For Ba2ZrTiO6 (P4/mmm), the volume per atom should reach 13.992 Å³, within 0.020 Å³. The task is to find the strain along [110] under uniaxial stress at which this happens. Each run is a revTPSS calculation in VASP. The set of possible settings is -1.5, 0, +1.5 and +3 %, and no others can be run.

At +1.5 %, the first run gives 14.033 Å³. So far the result is too high. Since stretching a crystal usually gives it more volume, the next setting should be -1.5 %. The run with -1.5 % gives 13.816 Å³. The target is bracketed by the runs at -1.5 % and +1.5 %. A run in between, at 0 %, gives 13.923 Å³. The settings 0 % and +1.5 % are neighbours. The target of 13.992 Å³ lies between their results. Neither result is within the tolerance. The closest one is +1.5 %, with 14.033 Å³. A straight line between the two results reaches the target at about +0.9 %.